The pressure is varied until the change in volume per atom of Mg2CdFeO4 (P4/mmm), calculated with PBEsol in VASP 6.6.1, lies within 0.30 % of -7.27 %. Calculations are available only at 2.5, 5, 7.5 and 10 GPa.

At 2.5 GPa, the first run gives -2.26 %. At the first setting, which lies at one end of those available, the value is too high. It follows that the next candidate is 7.5 GPa. This run gives -5.90 %. Through the last two results, a straight line meets the target at about 9.4 GPa, so the next run is at 10 GPa. It gives -7.45 %. This is within the tolerance, so the search ends after three runs.